HfTi3O8 (P2): finding the strain along [001] under uniaxial stress that gives the wanted minimum direct gap

We calculate the minimum direct gap of HfTi3O8 (P2) with PBEsol in Quantum ESPRESSO 7.5 at several values of the strain along [001] under uniaxial stress, and stop when it reaches 2.732 eV within 0.010 eV. At present the workflow accepts just the settings -2, -1, 0, +1 and +2 %.

The first run, at +2 %, gives 2.671 eV.

Because the first run starts at the end of the available range and falls short of the target, the search continues only on the remaining side. Setting +1 % follows and yields 2.726 eV.

That meets the tolerance, and the search for 2.732 eV ends here.